### Reaching a wanted volume per atom in PbO2 (rutile) by adjusting the share of Pb replaced by Hf

Using SCAN+rVV10 in VASP 6.6.1, we search for the share of Pb replaced by Hf at which the volume per atom of PbO2 (rutile) equals 14.067 Å³ to within 0.090 Å³. In answering this, we are restricted to the settings at which a run can be made, namely 0, 25, 50, 75 and 100 %.

We begin at 50 %, where the calculation yields 13.073 Å³. This is too low, and a single run does not tell us which way to move, so we make a second run at 0 %. It gives 14.013 Å³. That falls within the tolerance, so no further runs are needed, and the search is complete after two runs.